Among 15 films that contain potassium, one is to be found whose electron affinity equals 2.3 eV within a tolerance of 0.1 eV. The candidates are calculated one after another, with PBE0@PBE in GPAW. The geometries were taken from an earlier relaxation carried out with PBEsol.

Earlier calculations provide the band gap for every candidate, as given in the following table.

```
candidate	crystal structure	film	band gap (eV)
K2PtCl6(110)	Fm-3m	6.9 Å	4.3
KMgSb(10-10)	P6_3mc	8.3 Å	2.0
K2PtH4(100)	I4/mmm	14.2 Å	4.5
K2Sn2SbAs(10-10)	–	7 Å, Sb at the surface	1.4
K2SeBr2O5(11-20)	–	12 Å, Se at the surface	4.2
CsK3Na2Br6(11-20)	–	7 Å, Na at the surface	5.7
K2SBr2O5(11-20)	–	12 Å, S at the surface	5.1
K2S3(100)	Cmc2_1	3.6 Å	3.6
KAgCl2(001)	–	11 Å, K at the surface	3.8
KAgSiO3(001)	C2/c	10.0 Å	4.3
Rb2K3Cl5(010)	C2/m	8.0 Å	6.2
KSnAs(10-10)	–	7 Å, As at the surface	1.5
RbKCl2(11-20)	R-3m	9.0 Å	6.3
KCl(001)	rock salt	15.6 Å	7.1
CsK3Tl2Br6(11-20)	–	7 Å, Tl at the surface	5.1
```

Earlier results for films that contain potassium show that those with a larger band gap mostly have a smaller electron affinity. This is used to guide the choice of the next candidate.

The search is begun with KAgCl2(001), for which 0.8 eV is obtained. This is too low, so a crystal with a smaller band gap is taken next: KSnAs(10-10), whose band gap is 1.5 eV. It gives 2.3 eV. This crystal meets the target within the tolerance, and no further candidates are examined after two runs.